Searching crystals of space group P3m1 for a given band gap

Let's find a crystal among 12 crystals of space group P3m1 whose band gap is 1.7 eV, within 0.1 eV. We run VASP with G0W0@PBEsol on one candidate at a time. These calculations use structures that were relaxed with a different method, PBE.

For every candidate we already know the mean atomic mass, listed below.

| candidate | mean atomic mass (u) |
|---|---|
| Al2GaN3 | 28 |
| Ga3As2P | 65 |
| LiAlO2 | 16 |
| CaTiSeO2 | 40 |
| Si5Ge | 36 |
| Al2AsP | 40 |
| ZnCdTe2 | 108 |
| ScCuTe2 | 91 |
| B2PN | 17 |
| SiC | 20 |
| Zn2TeSe | 84 |
| ScInN2 | 47 |

Among crystals of space group P3m1, earlier results show that a higher mean atomic mass mostly comes with a smaller band gap. This guides which candidate we try next.

We start with Al2AsP, and its band gap comes out as 2.3 eV. The result exceeds the target. The next choice, ScInN2, has a higher mean atomic mass of 47 u and gives 2.0 eV. Linearly, the last two results point to a mean atomic mass near 54 u. The closest candidate still open is Ga3As2P at 65 u, which gives 1.2 eV. Here is where the search stops. The rule that guided us, together with everything computed so far, puts the mean atomic mass we need somewhere between 47 u and 65 u, and none of the remaining candidates lies in that range. The nearest result came from ScInN2, with 2.0 eV, compared with the target of 1.7 eV.